### Search of crystals of three elements for a specified value of effective hole mass

Among 10 crystals of three elements, which one has an effective hole mass of 0.557 mₑ, to within 0.080 mₑ? Candidates are calculated one after the other with PBEsol in GPAW 26.7.0. The atomic positions and cell parameters were fixed at the result of a preceding relaxation with PBE.

The band gap of each candidate is known from earlier calculations and is listed below.

| candidate | band gap (eV) |
|---|---|
| Si3GeO8 (C2) | 4.643 |
| B4SbP3 (P-43m) | 0.804 |
| LiVS3 (R3c) | 0.362 |
| CsMgCl3 (P6_3/mmc) | 4.951 |
| Ba2CaCl6 (I4/mmm) | 4.456 |
| Ga6AsP5 (C2) | 1.314 |
| YGa2N3 (P3m1) | 1.419 |
| LiMgP (P4/nmm) | 1.482 |
| CdHg5Te6 (C2) | 0.548 |
| NaLiSe (half-Heusler) | 2.394 |

Earlier results for crystals of three elements show that those with a larger band gap mostly have a larger effective hole mass. This relation is used to guide the choice of candidates. Si3GeO8 is taken as the first candidate. The calculated effective hole mass is 2.300 mₑ. This is too high, so a crystal with a smaller band gap is chosen next: Ga6AsP5, with a band gap of 1.314 eV. It gives 0.173 mₑ. A linear estimate from the two most recent results puts the target near a band gap of 1.915 eV. The nearest remaining candidate is LiMgP (1.482 eV), which yields 0.555 mₑ. This crystal is therefore the one sought, and the search ends after three runs.